The question is which of 12 chlorine-doped crystals has a change in volume per atom of 7.943 %, within 0.300 %. The change in volume per atom is calculated with PBEsol in VASP 6.6.1, one candidate at a time. The distance to the site's neighbours of each candidate is known from earlier calculations and is listed in the following table.

```json
[
  {"candidate": "PbSnS2", "crystal structure": "Pmmm", "defect": "Cl-doped, cell of 24 atoms", "mean distance to neighbours (Å)": 3.042},
  {"candidate": "TaWMoN3", "crystal structure": "P3m1", "defect": "Cl-doped, cell of 24 atoms", "mean distance to neighbours (Å)": 2.412},
  {"candidate": "SrLi2Nb2O7", "crystal structure": "Cmcm", "defect": "Cl-doped, cell of 24 atoms", "mean distance to neighbours (Å)": 2.480},
  {"candidate": "ZnCd3TeSe3", "crystal structure": "P3m1", "defect": "Cl-doped, cell of 32 atoms", "mean distance to neighbours (Å)": 2.715},
  {"candidate": "Li7BiO6", "crystal structure": "R3", "defect": "Cl-doped, cell of 28 atoms", "mean distance to neighbours (Å)": 2.406},
  {"candidate": "HfTiN2", "crystal structure": "P4/mmm", "defect": "Cl-doped, +2% biaxial strain in the (001) plane, cell of 32 atoms", "mean distance to neighbours (Å)": 2.428},
  {"candidate": "Ta4NbC5", "crystal structure": "R-3m", "defect": "Cl-doped, cell of 40 atoms", "mean distance to neighbours (Å)": 2.498},
  {"candidate": "CdS", "crystal structure": "zinc blende", "defect": "Cl-doped, cell of 32 atoms", "mean distance to neighbours (Å)": 2.758},
  {"candidate": "Ca6Pb2SeN", "crystal structure": "Fm-3m", "defect": "Cl-doped, cell of 40 atoms", "mean distance to neighbours (Å)": 2.756},
  {"candidate": "Cd4TeS3", "crystal structure": "P3m1", "defect": "Cl-doped, cell of 32 atoms", "mean distance to neighbours (Å)": 2.768},
  {"candidate": "AlGaO3", "crystal structure": "R3", "defect": "Cl-doped, cell of 40 atoms", "mean distance to neighbours (Å)": 2.415},
  {"candidate": "MnS", "crystal structure": "R-3m", "defect": "Cl-doped, cell of 28 atoms", "mean distance to neighbours (Å)": 2.739}
]
```

Earlier results for chlorine-doped crystals show that those with a larger distance to the site's neighbours mostly have a smaller change in volume per atom, and this trend guided the choice.

The search begins with Cl-doped Cd4TeS3, which gives 2.010 %.

Too low a value calls for a smaller distance to the site's neighbours, so Cl-doped Li7BiO6, with 2.406 Å, follows and gives 7.818 %.

This crystal is therefore the one that was sought, and the search ended there.